## Worked example: finding the biaxial strain in the (0001) plane at which Ag3SbS3 (R3c) reaches a chosen volume per atom

Here is a search problem. For Ag3SbS3 (R3c), at which biaxial strain in the (0001) plane does the volume per atom come to 20.278 Å³ within 0.010 Å³? The runs use LDA in VASP. Only the settings -2.4, -1.2, 0, +1.2 and +2.4 % are open to us, so we work with these.

The first run, at 0 %, gives 20.433 Å³. The current value is too high, and stretching a crystal usually gives it more volume. Both together point to -1.2 % as the next setting. Running it gives 20.360 Å³. The last two runs define a straight line that meets the target at around -2.5 %. At -2.4 %, the closest setting, we get 20.284 Å³. This meets the target of 20.278 Å³ within the tolerance, which took three runs in all.